We look for a crystal with a volume per atom of 29.799 Å³, within 0.600 Å³, among 13 crystals that contain phosphorus. Each candidate is calculated separately with LDA, using VASP. For all candidates, the mean atomic mass is known in advance, as shown below.

```
candidate,structure,mean atomic mass (u)
Al2GaAsP2,Imm2,43.43
In5As4P,I-4,90.48
AlGaAs4P3N3,P3m1,44.28
NaAg2PS4,P-42c,49.74
Ga5InSbP5,P3m1,61.67
In6AsP5,P-4m2,76.56
In4Sb2AsP,I-42m,101.09
MnCuP,Pnma,49.82
Al3In3Sb5P,Cm,88.77
TaWMoP3,Amm2,92.28
B3SbAsP,Imm2,43.35
Ga3SbAsP,P3m1,72.80
In3AsP2,P6_3mc,80.22
```

Earlier results for crystals that contain phosphorus show that those with a higher mean atomic mass mostly have a larger volume per atom. This trend guides the choice of the next candidate.

We begin with NaAg2PS4, for which the calculation gives 21.044 Å³.

As the result falls short of the target, we turn to a crystal with a higher mean atomic mass, namely In3AsP2 (80.22 u), which yields 25.656 Å³.

Since the last result is too low, TaWMoP3 is chosen next for its higher mean atomic mass of 92.28 u. The calculation gives 14.477 Å³.

Against the rule of thumb, TaWMoP3 gave a value further from the target. The mean atomic mass alone does not decide the outcome, and the search goes on. To raise the value toward the target, we move to a higher mean atomic mass with In4Sb2AsP, whose mean atomic mass is 101.09 u. Its result is 29.775 Å³.

This crystal is therefore the one that was looked for, and the search ends here.